At what share of Sb replaced by As does GaSb (zinc blende) reach a volume per atom of 26.0 Å³, to within 0.3 Å³? To find out, we run PBE calculations in VASP 6.6.1 at several settings. Only the following settings are available for runs: 0, 25, 50, 75 and 100 %.

To begin, we calculate at 75 %. The result is 25.3 Å³. Too low so far. A second run at 25 % will show which direction to take, and it gives 28.4 Å³.

With the target bracketed by 25 % and 75 %, we pick 50 % from the range between them and obtain 26.8 Å³. The search ends without a match. The target 26.0 Å³ lies between the results for 50 % and 75 %, which are neighbouring settings, but neither result is within the tolerance. The closest is 75 %, with 25.3 Å³. A straight line between the two results reaches the target at about 63 %.